From 14 crystals of three elements, a crystal is to be identified whose formation energy is -0.45 eV/atom, within 0.02 eV/atom. The formation energy is obtained one candidate at a time from PBE calculations in VASP 6.6.1.

For each candidate, the mean nearest-neighbour distance has already been calculated. The values are as follows.

| candidate | structure | mean nearest-neighbour distance (Å) |
|---|---|---|
| MnSnS3 | R3 | 2.4221 |
| TaAgRu2 | Heusler | 2.7302 |
| ScAl2Sb3 | P-6m2 | 2.8803 |
| InAg2Au | P4/mmm | 2.9275 |
| TiAl6W | C2/m | 2.6967 |
| GaIn2Sb3 | Imm2 | 2.7555 |
| Ga2AsP | P2_1/m | 2.3917 |
| HfTaSi2 | Pmmm | 2.6585 |
| InAgSe | P4/mmm | 2.8004 |
| CoNiSi | Pmn2_1 | 2.3161 |
| MoSnSe4 | Imma | 2.5829 |
| Hf3TaFe8 | P3m1 | 2.5727 |
| PdSbS | P2_13 | 2.5384 |
| ZrGeO3 | P4mm | 2.0623 |

Earlier results for crystals of three elements show that those with a larger mean nearest-neighbour distance mostly have a higher formation energy. This guides the choice of candidates. The first candidate is MoSnSe4, whose formation energy comes out as -0.34 eV/atom. The value is too high. Taking PdSbS next, whose mean nearest-neighbour distance is 2.5384 Å and thus smaller, gives -0.39 eV/atom. As the value exceeds the target, the next candidate should have a smaller mean nearest-neighbour distance. This is MnSnS3, at 2.4221 Å, which gives -0.44 eV/atom. This crystal is therefore the one sought, and the search ends.